## Finding the biaxial strain in the (0001) plane that gives BP (wurtzite) its wanted in-plane stress

For BP (wurtzite), we search for the biaxial strain in the (0001) plane that brings the in-plane stress to 2.48 GPa, within 0.50 GPa. Each run uses SCAN in VASP 6.6.1. The available runs use -1, -0.5, +0.5 and +1 %, and nothing lies in between.

The search begins at +1 %, which gives 4.76 GPa. At this point the value is too high. The next run uses -0.5 %, because more stretching needs more tensile stress, and it gives -2.55 GPa. The last two runs, joined by a straight line, point to about +0.53 %. At +0.5 %, the nearest available setting, we find 2.44 GPa. That is close enough to the target of 2.48 GPa, and the search ends here.